Tuning the volume per atom of Pd2PbO3 (Cmmm) through the pressure

The aim of this part of the work was to locate the pressure for which the volume per atom of Pd2PbO3 (Cmmm) equals 14.1 Å³ within a tolerance of 0.1 Å³. The calculations were carried out with r2SCAN in VASP 6.6.1. Since runs are possible only at 0, 4, 8 and 12 GPa, the answer is restricted to these values.

The search started from 0 GPa, which gives a value of 14.8 Å³. It is known that pressure lowers the volume per atom. As the current result was too high, this pointed to 4 GPa as the next setting, and the run there gave 14.1 Å³. This result, 14.1 Å³ at 4 GPa, lies within the tolerance of the target, so the search ends after two runs.